The aim is to find the biaxial strain in its plane that brings the ionisation energy of Pb2SeS (single layer) to 4.757 eV within 0.010 eV. We calculate this with LDA in VASP. We compute this quantity only at 0, +0.5, +1 and +2 %.

The search begins at 0 %, which yields 4.530 eV. The search starts at one end of the range, where the value turns out too low. The remaining settings all lie on one side, and the run with +1 % returns 4.649 eV. Drawing a straight line through the two latest results places the target at about +1.91 %. At the nearest setting, +2 %, we find 4.762 eV. This result lies within the tolerance, and the search ends.